### Minimum direct gap across crystals that contain magnesium: locating a target value

The candidates are 13 crystals that contain magnesium, and the target is a minimum direct gap of 2.7 eV, within 0.2 eV. Calculations with HSE06 in the unnamed code treat them one at a time. The crystal structures had been relaxed beforehand with r2SCAN.

Each candidate comes with a known mean atomic mass, listed here.

```
candidate             mean atomic mass (u)
MgO (P4_2/mnm)                       20.15
Mg5Hg2Te6Se (Imm2)                   97.66
MgPbAsP (I2_12_12_1)                 84.35
MgTe (NiAs type)                     75.95
Mg3Si2GeP6 (C2)                      32.30
Mg2Cd3Te5 (R3m)                     102.38
Mg2Cd2HgTe5 (R3m)                   111.20
SrMgO2 (Cmcm)                        35.98
Ba2MgTeO6 (Fm-3m)                    52.26
MgSiP2 (I-42d)                       28.58
MgBe3O4 (I-42m)                      14.42
Li2MgZrO4 (I-4m2)                    24.18
MgSiSnO5 (Amm2)                      31.39
```

Among crystals that contain magnesium, a higher mean atomic mass mostly goes with a smaller minimum direct gap, according to earlier results. The search uses this trend to pick the next candidate.

Ba2MgTeO6 comes first and gives 3.9 eV. Since the result exceeds the target, the next choice is MgTe, whose mean atomic mass of 75.95 u is higher. It yields 2.7 eV. This is the crystal that matches 2.7 eV, found after two runs.